At which biaxial strain in the (001) plane does the minimum direct gap of Ba2TiSnO6 (P4/mmm) reach 1.97 eV, within 0.02 eV? PBEsol calculations in VASP 6.6.1 answer this. No setting other than -1.5, 0, +1.5 and +3 % can be run.

We start at 0 % and obtain 2.06 eV. That is too high, and one run does not show which way to go, so a second run follows at -1.5 %: 2.10 eV. From a straight line through the last two points, the target lies at about +3.4 %. At +3 %, the nearest available setting, the run gives 1.94 eV. A linear estimate based on the last two runs gives about +2.2 %. The closest setting available is +1.5 %, with 2.02 eV. Between the neighbouring settings +1.5 % and +3 % the result passes 1.97 eV, yet both miss the tolerance. The nearer is +3 % at 1.94 eV, and interpolating between them gives roughly +2.4 %.